# The biaxial strain in the (001) plane that gives SiO2 (rutile) a chosen in-plane stress

The task is to find a biaxial strain in the (001) plane for SiO2 (rutile). At that biaxial strain in the (001) plane, the in-plane stress should be 8.7 GPa, within 1.0 GPa. Calculations with PET-OMat-S in UPET 0.3.1 answer this. The settings at which a calculation may be performed are restricted to -3, -1.5, +1.5 and +3 %.

The search begins at +1.5 %. There the value is 6.2 GPa. So far the result was too low. It is known that more stretching needs more tensile stress. That pointed to +3 % as the next setting. The run gave 11.0 GPa. The search ends without a match. +1.5 % and +3 % are neighbouring settings. Their results bracket 8.7 GPa. Both miss the tolerance. +3 % comes closest, with 11.0 GPa. Linear interpolation puts the target at about +2.3 %.